At which pressure does the change in volume per atom of In2Au (antifluorite) come to −4.655 %, within 0.200 %? Calculations with PBEsol in VASP 6.6.1 answer this. At present, the runs are limited to 1, 2, 3 and 4 GPa.

The search opens with a run at 3 GPa, which gives −3.706 %. Too high so far. A single point cannot tell which way the value moves, so another run is made at 2 GPa, giving −2.582 %. A linear estimate from the previous two runs gives about 3.8 GPa. Next comes 4 GPa, the nearest available setting, with −4.754 %. That result is close enough to −4.655 %, and the search stops after three runs.